### Screening sheets that contain oxygen for a wanted value of the electron affinity

The task is to find, among 10 sheets that contain oxygen, one with an electron affinity of 2.757 eV ± 0.100 eV. Candidates are calculated one after another with LDA in GPAW 26.7.0. Before these calculations, the crystal structures had been relaxed with PBE+D3(BJ).

The following values of band gap come from earlier calculations on the candidates.

| candidate | form | band gap (eV) |
|---|---|---|
| Mg4H2O5 | 2 layers | 2.73 |
| Ti2CO2 | 3 layers | 0.82 |
| As2O3 | 2 layers | 3.46 |
| Hg2SiO4 | single layer | 2.80 |
| HfO2 | 3 layers | 4.46 |
| YIO | single layer | 3.38 |
| Na2SnH6O6 | single layer | 3.83 |
| CdPb3O4 | single layer | 1.44 |
| WMoO4 | 2 layers | 0.94 |
| BiClO | 2 layers | 2.45 |

The choice of candidates is guided by a trend seen in earlier results for sheets that contain oxygen: where the band gap is larger, the electron affinity is mostly smaller.

1. Starting with Mg4H2O5, the calculated electron affinity is 1.113 eV.
2. The value is too low. We move to a smaller band gap and take CdPb3O4 (1.44 eV), which gives 2.808 eV.

The result matches the target of 2.757 eV within the tolerance, and this crystal is the one sought. The search ends after two runs.